Among 13 arsenic-doped crystals, we look for one with a maximum gap near the Fermi level of 1.808 eV, to within 0.030 eV. Each candidate is calculated in turn, with PBE+D3(BJ) in VASP 6.6.1. We start from known values. Earlier calculations give the following changes in volume per atom:

```
candidate   crystal structure                                                                 defect  change in volume (%)
WMoS4                     R3m     As-doped, +1% biaxial strain in the (0001) plane, cell of 24 atoms                −1.624
W3MoSe8                  Pmm2                                             As-doped, cell of 24 atoms                −0.845
BiSbSe2I2              Pmn2_1                                             As-doped, cell of 24 atoms                −0.350
Sb2Se3                   R-3m                                             As-doped, cell of 35 atoms                −0.813
InS                       R3m                                             As-doped, cell of 28 atoms                 0.376
WMo3TeSe7                  Cm                                             As-doped, cell of 24 atoms                −1.093
Se                     P3_121     As-doped, +3% biaxial strain in the (0001) plane, cell of 27 atoms                −0.988
WTeS                    P-3m1  As-doped, −2.25% biaxial strain in the (0001) plane, cell of 24 atoms                −1.519
W3MoTe2Se6               P3m1                                             As-doped, cell of 48 atoms                −0.936
W2Se3S                   P3m1                                             As-doped, cell of 24 atoms                 0.061
SnSeS                    P3m1                                             As-doped, cell of 27 atoms                −2.127
HfO2                CdI2 type                                             As-doped, cell of 27 atoms                 8.355
Mo2SeS3                  P3m1                                             As-doped, cell of 24 atoms                −0.401
```

The choice is guided by earlier results for arsenic-doped crystals, in which those with a larger change in volume per atom mostly have a larger maximum gap near the Fermi level.

The first candidate, As-doped Se, comes out at 0.286 eV. Since the result is below the target, we pick As-doped HfO2, with a larger change in volume per atom of 8.355 %. Result: 1.792 eV. This is the crystal we were looking for, found after two runs.